Among 10 sheets that contain iodine, we look for an electron affinity of 5.11 eV with a tolerance of 0.06 eV. The electron affinity of each candidate is calculated with PBEsol in Quantum ESPRESSO, one at a time.

The following table gives the mean nearest-neighbour distance of the candidates, taken from earlier calculations.

| candidate | mean nearest-neighbour distance (Å) |
|---|---|
| VI3 | 2.7132 |
| NaGaI4 | 2.8234 |
| SnPb3I8 | 3.1947 |
| NaInI4 | 2.9383 |
| GePb3I8 | 3.1197 |
| MgI2 | 2.9095 |
| GeSnPb6I16 | 3.1423 |
| ZnI2 | 2.8148 |
| NaAlI4 | 2.8045 |
| AgI | 2.8591 |

The choice is guided by earlier results for sheets that contain iodine. In these, the crystals with a larger mean nearest-neighbour distance mostly have a smaller electron affinity.

Starting with GeSnPb6I16, we obtain 3.88 eV.

The result is below the target. The next choice is a crystal with a smaller mean nearest-neighbour distance: AgI, at 2.8591 Å. It gives 3.53 eV.

For AgI, the value went the wrong way, contrary to the rule of thumb. This shows that the mean nearest-neighbour distance is not the only factor. We continue. To raise the result, we choose a smaller mean nearest-neighbour distance. The candidate VI3 (2.7132 Å) gives 5.14 eV.

No further crystals need to be checked, because this result is within the tolerance. This crystal is the one that was looked for.